The aim is to find, among 13 crystals of space group R-3m, one with a transverse speed of sound of 4.466 km/s within 0.100 km/s. Candidates are calculated one by one using AM05 in SIESTA.

For all candidates, the mean atomic mass is available in advance:

```
candidate,mean atomic mass (u)
GaCuO2,41
MgSn2As2,82
YAlN2,36
ScGaN2,36
SrCaO2,40
Cu3AgO2,55
AlNi,43
AgAu3O2,122
ScAlN2,25
SrLa,113
NiO,37
Cd2NF,64
MgSn2Bi2,136
```

Earlier results for crystals of space group R-3m show that those with a higher mean atomic mass mostly have a lower transverse speed of sound, and this guides the choice of the next candidate.

The calculation for NiO, the first candidate, yields a transverse speed of sound of 3.243 km/s. As the value falls short of the target, a crystal with a lower mean atomic mass is chosen next. This is ScAlN2, at 25 u, and the result is 6.260 km/s. Since the value is too high, YAlN2 is tried next because of its higher mean atomic mass of 36 u. Its result is 4.523 km/s. With 4.523 km/s, YAlN2 is within tolerance of the target. In total, three runs were needed.